To find which of 11 crystals of three elements has an effective electron mass of 0.78 mₑ within 0.02 mₑ, I calculated the candidates one by one with PBE+D3 in CP2K.

The minimum direct gap of each candidate is known from earlier calculations and is listed below.

```
candidate,minimum direct gap (eV)
CsGeI3 (cubic perovskite),0.37
P4S3O3 (C2),2.39
MgZnCl4 (Cmmm),3.17
Al4Sb3P (Pmm2),0.67
K2IBr (P4/mmm),3.26
Al6GaN7 (R3m),3.28
NaAlS2 (I4_1/amd),2.42
Si3Ge3N8 (R3),2.94
Ga2AsP (R3m),0.77
Sr3PbF8 (C2/m),5.36
InAuCl4 (C2/m),0.77
```

For crystals of three elements, earlier calculations show that the effective electron mass mostly rises with the minimum direct gap: a larger minimum direct gap usually comes with a larger effective electron mass. This guided my choice.

The effective electron mass of Al4Sb3P, the first candidate, is 0.19 mₑ. Because this is too low, I picked Sr3PbF8 next, with a larger minimum direct gap (5.36 eV). The calculation yields 0.78 mₑ. This crystal is therefore the one I was looking for.